Biaxial strain in the (10-10) plane as a control on the mean nearest-neighbour distance of Co3PdSi4 (R3)

For Co3PdSi4 (R3), the question is which biaxial strain in the (10-10) plane yields a mean nearest-neighbour distance of 2.331 Å within 0.001 Å. Calculations with PBEsol, carried out in VASP, provide the answer. Calculations are available only at the following settings: -2, -1, 0, +1 and +2 %.

Starting at -1 %, the result is 2.323 Å. The current value is too low, and the physics offers a clear guide here: stretching a crystal usually moves its atoms apart. Following this, the search turns to +1 %, where the value is 2.333 Å. Because the target falls between the results at -1 % and +1 %, the next choice is 0 %, lying in between, which returns 2.331 Å. The value falls within the tolerance, and the search stops here, having used three runs.